Here the question is at what biaxial strain in the (0001) plane the in-plane stress of Ti2AlN (P6_3/mmc) comes to 6.30 GPa within 0.70 GPa, and it is answered by PET-OMAD-S calculations run in UPET 0.3.1. Runs are restricted to -2.4, -1.2, +1.2 and +2.4 %.

Starting at −1.2 %, the calculation yields −3.68 GPa. So far the result is too low, and more stretching needs more tensile stress. The search therefore moves to +2.4 %, where the value is 6.61 GPa. With this value inside the tolerance, the search is complete. To obtain 6.30 GPa exactly, interpolation between the runs suggests a setting of about +2.29 %.